Here it is shown how one of 10 crystals of three elements can be found with a volume per atom within 0.40 Å³ of 16.30 Å³. Each calculation is made with PBEsol in VASP 6.6.1 and covers a single candidate.

The mean atomic mass of each candidate is already known and is listed in the following table.

| candidate | mean atomic mass (u) |
|---|---|
| InAlN2 (P-3m1) | 42.45 |
| GeSnSe2 (Cm) | 87.32 |
| HfV4C3 (P6_3/mmc) | 52.29 |
| InAg2Sn (P2_1/m) | 112.32 |
| Sc3ZrN4 (Pm-3m) | 35.27 |
| NaMnH4 (Cmmm) | 13.66 |
| Co3Pt2Si10 (I4/mmm) | 56.52 |
| AgSbO3 (cubic perovskite) | 55.53 |
| Zn2CdS3 (P6_3mc) | 56.56 |
| CoCu2Sn (Pmmn) | 76.18 |

For crystals of three elements, the mean atomic mass and the volume per atom have mostly risen together in earlier results: a higher mean atomic mass went with a larger volume per atom. The next candidate is chosen on this basis.

First, NaMnH4 is calculated, and a value of 9.92 Å³ is found. The result lies below the target. For this reason Zn2CdS3 is taken next, as its mean atomic mass is higher (56.56 u). A value of 21.00 Å³ is obtained. By a linear estimate through the last two points, a mean atomic mass of about 38.36 u would be needed. Of the candidates not yet calculated, Sc3ZrN4 comes nearest, at 35.27 u, and its result is 11.31 Å³. If a straight line is drawn through the last two results, the target is expected at a mean atomic mass of about 46.23 u. The closest candidate left is InAlN2 (42.45 u), for which 12.54 Å³ is obtained. The next candidate is chosen with a straight line through the last two results, which meets the target at a mean atomic mass of about 64.40 u. This is closest to Co3Pt2Si10 (56.52 u), which gives 13.74 Å³. The search ends without a match. From the results obtained so far and the rule used to guide the search, the wanted crystal is expected to have a mean atomic mass between 56.52 u and 56.56 u, but none of the untried candidates falls in that range. The closest result, 13.74 Å³, was obtained for Co3Pt2Si10.